The task was to find which of 11 crystals that contain zirconium had a formation energy of −1.33 eV/atom, within 0.09 eV/atom. The formation energy was calculated with PBE in CP2K for one candidate at a time. The table below lists the mean nearest-neighbour distance of each candidate, taken from earlier calculations.

```
candidate             structure  mean nearest-neighbour distance (Å)
Ba2ZrNbO6                P4/mmm                                2.251
SrZrZn4Si4                 P4mm                                2.582
ZrTaSiGe                 Pmn2_1                                2.655
ZrHfSn2Pb4O12              Amm2                                2.146
PbZrO3         cubic perovskite                                2.274
ZrPbSeO2                 P4/mmm                                2.405
ZrAl2PbO6                  Imm2                                1.990
Zr2CoCuSn2                 P3m1                                2.669
Sr2ZrSnO6                  I4/m                                2.208
ZrNb3WC5                    R3m                                2.228
Zr2SN                    P4/mmm                                2.464
```

Earlier results for crystals that contain zirconium showed that those with a larger mean nearest-neighbour distance mostly had a higher formation energy, and this was used to guide the choice of candidates.

The first calculation was for ZrHfSn2Pb4O12, and the result was −1.85 eV/atom. The value was too low. The next candidate therefore had a larger mean nearest-neighbour distance: Ba2ZrNbO6, with 2.251 Å, which gave −3.04 eV/atom. The result for Ba2ZrNbO6 moved away from the target, against the rule of thumb, which showed that the mean nearest-neighbour distance was not all that mattered. The search continued. To bring the value up, a candidate with a larger mean nearest-neighbour distance was needed. The choice was SrZrZn4Si4, at 2.582 Å, and its result was −0.11 eV/atom. A linear estimate based on the last two results gave a mean nearest-neighbour distance of about 2.444 Å. The closest remaining candidate, Zr2SN at 2.464 Å, gave −1.31 eV/atom. This was the crystal that was being looked for, so the search ended.